Among 13 films with (010) faces, a crystal with an ionisation energy of 5.333 eV, within 0.050 eV, is sought. Candidates are calculated one after the other with PBEsol in Quantum ESPRESSO 7.5. Values of band gap from earlier calculations are given below for each candidate.

| candidate | crystal structure | film | band gap (eV) |
|---|---|---|---|
| Al2GaAs2P(010) | Imm2 | 5.9 Å | 0.4 |
| Ga3InSbAs3(010) | Cm | 6.3 Å | 0.2 |
| PtI2(010) | P2_1/c | 8.5 Å | 0.6 |
| Hg3SeS2(010) | Cm | 12.6 Å | 0.3 |
| GaIn2AsP2(010) | Imm2 | 8.2 Å | 1.0 |
| BaS2(010) | C2/c | 4.7 Å | 1.9 |
| GaAlN2(010) | Pmc2_1 | 5.4 Å | 2.3 |
| AlBN2(010) | Cm | 4.0 Å | 1.0 |
| Al2GaAsP2(010) | Imm2 | 7.8 Å | 1.1 |
| MgZnCd2S4(010) | Cm | 6.0 Å | 2.4 |
| Al2In2BAs5(010) | Cm | 6.0 Å | 0.3 |
| MgGeN2(010) | Pna2_1 | 13.3 Å | 2.2 |
| V2O5(010) | Pmmn | 11.6 Å | 1.2 |

Among films with (010) faces, a larger band gap has mostly been found together with a higher ionisation energy in earlier results. The choice of the next candidate is guided by this.

1. A first calculation was made for PtI2(010), giving 5.537 eV.
2. The last result lies above the target, which points to a crystal with a smaller band gap. Hg3SeS2(010), at 0.3 eV, produces 5.370 eV.

The result matches the target, 5.333 eV, and this crystal is accepted. The search is completed after two runs.